The aim is to find the pressure at which AlCu2Ag (P3m1) has a mean nearest-neighbour distance of 2.4802 Å, to within 0.0020 Å. Calculations were carried out with PBEsol in VASP. Only the following settings can be computed: 0, 2.5, 5 and 7.5 GPa.

A first calculation at 0 GPa gives a value of 2.5197 Å. The result up to this point is too high. Given that pressure usually brings the atoms closer together, the setting 5 GPa is taken next, and it gives 2.4920 Å.

A straight line through the last two runs reaches the target at about 7.1 GPa. The nearest available setting, 7.5 GPa, gives 2.4795 Å. The result is within the tolerance, so no further runs are needed. The search required three runs in total.